The question taken up next concerns Zr2Pb3O7 (I4/mmm): which pressure gives it a density of 8.448 g/cm³, to within 0.030 g/cm³? It is settled by calculations with MACE-MPA-0 in MACE 0.3.16. Calculations are available at 0, 3, 6 and 12 GPa and at no other settings.

The first run, at 12 GPa, gives 8.727 g/cm³.

So far the result is too high. It is known that pressure raises the density, and this points the search toward 6 GPa. The value there is 8.430 g/cm³. Here the result agrees with the target of 8.448 g/cm³ to within the tolerance, and the search closes after two runs.